A minimum direct gap of 0.96 eV, within 0.10 eV, is wanted from one of 9 crystals of space group Cm. Calculations with LDA in Quantum ESPRESSO 7.5 test the candidates one after another. The mean atomic mass of every candidate is known in advance. It is listed below.

| candidate | mean atomic mass (u) |
|---|---|
| MgZnO2 | 30.42 |
| ScInN2 | 46.95 |
| ScGaN2 | 35.67 |
| ScAlN2 | 24.99 |
| AlB5N6 | 13.76 |
| SiGeN2O | 28.95 |
| Zn5CdSe3S3 | 64.37 |
| Al2In2As3P | 67.42 |
| Mg2CdHg2Te3S2 | 100.91 |

For crystals of space group Cm, earlier results show that a higher mean atomic mass mostly goes with a smaller minimum direct gap. This guides the choice. Starting with ScAlN2, we obtain 2.33 eV. We need to come down, so we choose ScInN2, whose mean atomic mass is higher, at 46.95 u. This gives 1.47 eV. A straight line through the last two results puts the target at a mean atomic mass of about 59.97 u. The closest remaining candidate is Zn5CdSe3S3, at 64.37 u. It gives 1.00 eV. Zn5CdSe3S3 gives 1.00 eV, close enough to 0.96 eV. The search ends after three runs.